Target density: candidates among crystals that contain calcium

The aim is to find, among 13 crystals that contain calcium, one with a density of 6.3 g/cm³ to within 0.2 g/cm³. Each candidate is calculated in turn with optB88-vdW in SIESTA 5.4.2.

The following table gives the known mean atomic mass for all candidates.

| candidate | mean atomic mass (u) |
|---|---|
| CaRu2PbO6 (I-42m) | 54.5 |
| CaZnSn2 (P4/mmm) | 85.7 |
| CaHgSn2 (P4/mmm) | 119.5 |
| KCaCl3 (cubic perovskite) | 37.1 |
| CaIrO3 (Cmcm) | 56.1 |
| BaCaTi2O6 (P4mm) | 36.9 |
| CaMg5GeSnO2 (Amm2) | 38.5 |
| Ca5Se4O (I4/mmm) | 53.2 |
| SrCaF4 (R-3m) | 33.9 |
| CaTi2PbO6 (P4mm) | 43.9 |
| CaTiO3 (cubic perovskite) | 27.2 |
| CaCdSn2 (P4/mmm) | 97.5 |
| BaCa2Sn3O9 (P4/mmm) | 47.8 |

In earlier results for crystals that contain calcium, the mean atomic mass and the density mostly rose together, with a higher mean atomic mass matching a higher density. This informs which candidate comes next.

The first result, for Ca5Se4O, is 3.7 g/cm³.

Since the value is below the target, we turn to CaCdSn2, with a higher mean atomic mass of 97.5 u. It returns 6.2 g/cm³.

This crystal falls within the tolerance and is therefore the match. The search took two runs.